The pressure that gives H2C3S2 (P2_1/c) a chosen band gap

For H2C3S2 (P2_1/c), the band gap depends on pressure. The aim is a value of 1.00 eV, within 0.03 eV. The calculations are done with r2SCAN+D3(BJ)-ATM in the unnamed plane-wave code. The settings at which a calculation may be performed are restricted to 0, 1.5, 3, 4.5 and 6 GPa.

The first result is 1.43 eV. It comes from the run at 0 GPa.
The first run used a setting at one end of the range. Its result was too high. Only settings on one side remain. The next run uses 1.5 GPa. It gives 1.24 eV.
The last two runs give a straight line. That line hits the target at roughly 3.4 GPa. So the next run is at 3 GPa. It yields 1.11 eV.
A straight line through the last two runs reaches the target at about 4.3 GPa. The nearest available setting is 4.5 GPa. It gives 0.99 eV.
This is within the tolerance. The search ends here.